For CsHgSbSe3 (Cmc2_1), we look for the share of Se replaced by S giving an effective hole mass of 0.70 mₑ, accepting results within 0.01 mₑ. The calculations use LDA in VASP. Runs are possible at 33.3, 50, 83.3 and 100 % and at no other setting.

The first run, at 50 %, gives 0.51 mₑ. This is too low, and one run does not show which way to go, so a second run is made at 100 %. It gives 0.70 mₑ. That is within the tolerance of the target value, and no further runs are needed.